To find a crystal with an electron affinity of 4.12 eV (tolerance 0.03 eV) among 10 films that contain arsenic, we calculated candidates individually with PBEsol in Quantum ESPRESSO 7.5. Below, the candidates are listed together with their band gap, taken from earlier calculations.

```
candidate,crystal structure,film,band gap (eV)
GaInAsP(010),Pm,10.2 Å,0.93
Al5As4P(100),Imm2,4.0 Å,1.94
Ga2In3AsP4(010),Imm2,4.1 Å,1.23
AlIn2As3(11-20),P3m1,8.4 Å,1.10
Ga3In2As4P(11-20),R3m,8.2 Å,1.04
Al2B3As5(11-20),R3m,7.2 Å,0.56
AlGa3As2P2(11-20),R3m,5.9 Å,0.24
AlAs(10-10),–,"14 Å, As at the surface",1.40
GaAlAs2(11-20),R3m,8.0 Å,0.96
AlGaAsN(11-20),R3m,3.6 Å,2.12
```

In earlier results for films that contain arsenic, those with a larger band gap were mostly found to have a smaller electron affinity, and the candidates were selected accordingly.

1. Starting with AlGa3As2P2(11-20), we obtain an electron affinity of 5.05 eV.
2. With the value above the target, we turned to AlAs(10-10), whose band gap is larger at 1.40 eV, giving 3.96 eV.
3. Following the linear estimate of about 1.23 eV for the band gap, the next candidate was Ga2In3AsP4(010) (1.23 eV), which yields 3.80 eV.
4. The result for Ga2In3AsP4(010) moved away from the target, contrary to the rule of thumb, so the band gap is evidently not the only factor. The search continues. With the value below the target, we turned to GaInAsP(010), whose band gap is smaller at 0.93 eV, giving 4.14 eV.

With this result within the tolerance, the crystal meets the target of 4.12 eV, and no further candidates were examined.